Which biaxial strain in the (110) plane gives Bi2SeO2 (I4/mmm) a maximum zone-centre phonon frequency without LO shift of 444.6 cm⁻¹, within 0.8 cm⁻¹? Runs with PBEsol in VASP 6.6.1 are carried out until this is settled. Only the settings 0, +1.2, +2.4 and +3.6 % can be used in the calculations.

A first calculation is made at +3.6 %. The result is 449.7 cm⁻¹. An initial value above the target, obtained at the limit of the range, left settings on only one side to try. Next was +2.4 %: 444.3 cm⁻¹. This result lies within the tolerance of the target, and the search ends here.